**Screening crystals of three elements for a prescribed band gap**

Which of the 12 crystals of three elements has a band gap of 1.39 eV? A result within 0.20 eV is accepted, and the band gap is obtained for each candidate separately from r2SCANh calculations in VASP. Prior to these calculations, each crystal structure was relaxed with PBEsol. The following table gives the known mean atomic mass of every candidate.

```
candidate	mean atomic mass (u)
GeSnO4 (Cmmm)	42.56
NaMnO2 (P-1)	27.48
SrCd2As2 (P-3m1)	92.46
AlCuO2 (P6_3/mmc)	30.63
Si2GeSn (Cm)	61.88
Cd3HgTe4 (P-43m)	131.03
ZrTiO4 (P2/c)	33.85
Ti3SnO8 (P-4)	32.53
HfTiO4 (I4_1/a)	48.39
CdHg3Te4 (P-43m)	153.07
Cs2TiCl6 (Fm-3m)	58.49
Ga2InSb3 (R3)	103.26
```

The selection is guided by earlier results for crystals of three elements, in which a higher mean atomic mass mostly accompanies a smaller band gap.

The search is begun with CdHg3Te4, for which 0.44 eV is obtained.

As the result is too low, Ga2InSb3 is taken next, its mean atomic mass of 103.26 u being lower. The calculation gives 0.44 eV.

A value below the target calls for a crystal with a lower mean atomic mass. The choice falls on SrCd2As2 (92.46 u), which yields 1.24 eV.

Since the target of 1.39 eV is met within the tolerance, this crystal is taken as the answer.